The biaxial strain in the (11-20) plane is varied until the calculated density of AlNi2 (P-3m1) comes within 0.01 g/cm³ of 7.23 g/cm³. All runs use PET-OMAD-S in UPET 0.3.1. The setting can take only the values -1, 0, +1 and +2 %, and no others are available for calculation.

A first calculation at +2 % gives a value of 6.97 g/cm³. At this stage the result was too low. It is known that stretching a crystal usually lowers its density. Accordingly, the search moved to 0 %, where the calculated value was 7.14 g/cm³.

The straight line through the two most recent points crosses the target at about -1.1 %. A run at -1 %, the nearest available setting, gives 7.23 g/cm³. This satisfies the tolerance. In total the search comprised three runs.